## Setting the Drude plasma energy of MoB2 (R-3m) by adjusting the biaxial strain in the (0001) plane

This page records a search for the biaxial strain in the (0001) plane at which the Drude plasma energy of MoB2 (R-3m) comes to 6.11 eV, with a tolerance of 0.01 eV. All runs use PBEsol in the unnamed code. Any answer must be taken from the settings that can actually be run, which are 0, +0.5, +1 and +1.5 %.

Starting at 0 %, the result is 6.23 eV.
The first run used the setting at one end of the range, and its value came out too high. That leaves only the settings on one side, so +0.5 % is tried next. It gives 6.17 eV.
On a straight line through the two most recent points, the target would be met at about +1.00 %. The closest available setting, +1 %, gives 6.11 eV.
That is within the tolerance, and the search is complete.